For Si3Ge3N8 (R3), the biaxial strain in the (0001) plane is sought that gives a maximum zone-centre phonon frequency without LO shift of 892 cm⁻¹, with a tolerance of 2 cm⁻¹. All runs use PBEsol in VASP. Only the settings -1.5, -0.75, 0, +0.75 and +1.5 % are available for the calculations.

An initial run at 0 % returns 902 cm⁻¹.
With the result above the target and only one point available, a probe at -0.75 % follows and yields 913 cm⁻¹.
The last two runs, joined by a straight line, place the target at about +0.68 %. At +0.75 %, the nearest setting available, the result is 891 cm⁻¹.
The result agrees with the target of 892 cm⁻¹ to within the tolerance, so the search is complete after three runs.

All calculations performed are summarised in the following table, in chronological order.

```
strain (%),"max. phonon at Γ, no LO shift (cm⁻¹)"
0,902
-0.75,913
0.75,891
```